**Choosing from crystals that contain copper on the basis of formation energy**

Among 10 crystals that contain copper, one is sought whose formation energy lies within 0.0400 eV/atom of -0.4108 eV/atom. The formation energy is obtained candidate by candidate from r2SCAN calculations in GPAW.

The following table gives the known mean atomic mass of every candidate.

```
candidate	structure	mean atomic mass (u)
BeCu2SnSe4	Ama2	71.3
Ca2CuCl2O2	I4/mmm	35.2
TiAlCoCu	Pmm2	49.3
In2Cu3Sn	Amm2	89.8
ZnCu2GeSe4	Aem2	72.6
Cu3Sn	Fm-3m	77.3
NbCuBr2F	P2/m	67.1
InCuSeS	P-4	72.3
In3CuAg2Sn2	Pm	107.6
AlCuSeS	Cc	50.4
```

Within crystals that contain copper, earlier work shows that a higher formation energy is mostly found together with a higher mean atomic mass, and candidates are chosen accordingly.

The first candidate is AlCuSeS, with a formation energy of -0.8681 eV/atom. The value lies below the target, so BeCu2SnSe4, whose mean atomic mass of 71.3 u is higher, is calculated next, giving -0.4076 eV/atom. As the value meets the target of -0.4108 eV/atom within the tolerance, the search ends with this crystal.